We determine the pressure at which the lattice parameter a of PtIr5W6 (Pmm2) reaches 2.751 Å, within 0.001 Å, using r2SCAN calculations in VASP 6.6.1. Calculations are available only at 0, 2.5, 5 and 10 GPa.

A first run at 10 GPa returns 2.739 Å.

It is known that pressure usually shortens the lattice parameters. As the result was too low, the search moved to 5 GPa and obtained 2.751 Å. This value falls within the tolerance, and no further runs are needed.